## Finding the pressure at which Si7GeC6 (R3m) reaches a target lattice parameter c

To find the pressure that brings the lattice parameter c of Si7GeC6 (R3m) to 60.331 Å (tolerance 0.080 Å), we ran a series of rev-vdW-DF2 calculations in CP2K. Only the settings 0, 1.5, 3 and 6 GPa are accessible in the present set of runs.

Our initial setting of 0 GPa gives 61.924 Å. At this stage the result was too high. It is known that pressure usually shortens the lattice parameters, so 3 GPa was chosen next, giving 61.323 Å. Continuing beyond the previous setting to 6 GPa gives 60.385 Å. The result agrees with the target of 60.331 Å within the tolerance, so the search stopped here.